**Zn2Cd4Te5Se (Pmm2): biaxial strain in the (010) plane needed for a given minimum direct gap**

At which biaxial strain in the (010) plane does the minimum direct gap of Zn2Cd4Te5Se (Pmm2) reach 0.525 eV, within 0.010 eV? revPBE+D3 calculations in GPAW 26.7.0 answer this. The crystal structures were relaxed beforehand with r2SCAN. The entries for this crystal cover 0, +0.8, +1.6 and +2.4 % and no other settings.

The search begins at 0 % with a result of 0.768 eV.
Because the first run, at the end of the range, gave too high a value, all remaining candidates lie on one side. The next is +0.8 %, with a result of 0.688 eV.
The last two results, joined by a straight line, point to about +2.43 %. At +2.4 %, the nearest setting, the result is 0.519 eV.
This value is close enough to 0.525 eV, so no further runs are needed. Total: three runs.

In the following table, the runs are listed in the order in which they were carried out.

| strain (%) | minimum direct gap (eV) |
|---|---|
| 0 | 0.768 |
| 0.8 | 0.688 |
| 2.4 | 0.519 |